For SnSe (rock salt), the aim was to find the strain along [001] under uniaxial stress at which the density reaches 5.99 g/cm³, to within 0.01 g/cm³. The calculations were made with r2SCAN in the unnamed code. Only the settings -1.5, -0.75, 0, +0.75 and +1.5 % can be run, and no values in between.

At 0 %, the first calculation gave 6.03 g/cm³. With the result too high, I relied on the fact that stretching a crystal usually lowers its density. That points towards +0.75 %, which gave 6.00 g/cm³. With this result the target is met within the tolerance, after two runs.